### The volume per atom of AlGa3O6 (Cm) as a function of biaxial strain in the (010) plane

Using MACE-MPA-0+D3(BJ) in MACE 0.3.16, we search for the biaxial strain in the (010) plane at which AlGa3O6 (Cm) has a volume per atom of 10.306 Å³, to within 0.010 Å³. Calculations are available only at -1.5, -1, -0.5 and 0 %.

The calculation at 0 %, the starting point, gives 10.338 Å³. The value so far is too high. Since stretching a crystal usually gives it more volume, the next run used -1 %, which gave 10.190 Å³. The target falls between the values at -1 % and 0 %. A run at the intermediate setting -0.5 % gives 10.264 Å³. Between -0.5 % and 0 %, two adjacent settings, the result passes through 10.306 Å³ without either run falling within the tolerance. The search thus ends without a match. The nearest result, 10.338 Å³, belongs to 0 %, and interpolation places the target at about -0.22 %.